Exercise: tuning the density of Mo5Si3 (I4/mcm) through the biaxial strain in the (110) plane

Problem: at which biaxial strain in the (110) plane does the density of Mo5Si3 (I4/mcm) reach 7.98 g/cm³, within 0.02 g/cm³? We answer this with calculations using PET-OMat-S in UPET 0.3.1. Runs are possible only at the settings 0, +1.5, +3 and +4.5 %.

The first run is at 0 %. It gives 8.13 g/cm³.

Physics helps here: stretching a crystal usually lowers its density. The current value is too high. So we move to +3 %. Its result is 7.82 g/cm³.

A linear estimate from the last two runs gives about +1.5 %. The nearest setting we can use is +1.5 %. There the value is 7.97 g/cm³.

That is close enough to 7.98 g/cm³. No further run is needed.